At which share of Ga replaced by Al does Ga2O3 (R-3c) reach a refractive index of 1.877, within 0.010? We answer this with PBEsol calculations in VASP. The available settings are 0, 25, 50, 75 and 100 %, and runs are limited to these.

The first run, at 50 %, gives 1.950.

The value is above the target. With only one point, the direction is unclear, so we try 0 % and get 2.091.

Next, a linear estimate: about 76 %. The nearest available setting is 75 %, and it gives 1.876.

Since this falls within the tolerance, no further run is needed.

For reference, all runs appear in the following table in order of execution.

| share replaced (%) | long-wavelength refractive index |
|---|---|
| 50 | 1.950 |
| 0 | 2.091 |
| 75 | 1.876 |